Search over strain along [001] under uniaxial stress for a target Fermi velocity of AlAu2 (I4/mmm)

The target was a Fermi velocity of 11.303 ×10⁵ m/s for AlAu2 (I4/mmm), with a tolerance of 0.020 ×10⁵ m/s, and the setting to find was the strain along [001] under uniaxial stress. All runs used PBEsol in VASP. The calculations could only be run at -3, -2, -1 and 0 %.

I started at 0 %, which gave 11.603 ×10⁵ m/s. The result from the first run, made at an end setting, was too high. Because no setting existed past that end, the search could only continue in one direction, and -1 % gave 11.471 ×10⁵ m/s.

The last two runs, joined by a straight line, pointed to about -2.3 %. The closest setting I could use was -2 %, and it gave 11.291 ×10⁵ m/s. That matched the target of 11.303 ×10⁵ m/s within the tolerance, so I stopped.